### Selecting one of the crystals with the cubic perovskite structure by its maximum zone-centre phonon frequency without LO shift

This search goes through 11 crystals with the cubic perovskite structure to find a maximum zone-centre phonon frequency without LO shift of 666.03 cm⁻¹ within 30.00 cm⁻¹. The calculations use PET-OMat-S in UPET, one candidate at a time. Earlier calculations provide the bulk modulus for every candidate. The following table collects these values.

```
candidate,bulk modulus (GPa)
LaAlO3,192.5
RbHgBr3,22.2
CaTlF3,50.2
SrSnO3,142.1
CsPbBr3,18.4
SrAuH3,73.2
CsCaF3,47.0
ScAlO3,206.7
CsPbI3,15.1
BaPbO3,100.7
SrHfO3,162.1
```

Among crystals with the cubic perovskite structure, a higher bulk modulus mostly goes with a higher maximum zone-centre phonon frequency without LO shift. This is known from earlier results. We use it to choose the next candidate. For SrHfO3, the first candidate, the maximum zone-centre phonon frequency without LO shift is 563.71 cm⁻¹. The value lies below the target. The next choice is LaAlO3, with a higher bulk modulus of 192.5 GPa. It gives 645.32 cm⁻¹. The crystal therefore meets the target. No further candidates were examined.